We look for the strain along [110] under uniaxial stress at which LiLaAg2 (P4/mmm) has a transverse strain of 0.4 %, within 0.1 %, and run PW91 calculations in SIESTA to find it. We pick the answer from -1.6, -0.8, +0.8 and +1.6 %, because those are the only settings we can run.

Our first run uses +0.8 % and returns -0.3 %. So far the result is too low. We know that a crystal that is stretched in one direction usually shrinks across it, so the next run uses -1.6 % and gives 0.7 %. The linear estimate from the last two runs points to about -0.88 %, so we run the nearest setting, -0.8 %, and get 0.4 %. That is close enough to the target of 0.4 %, and the search ends.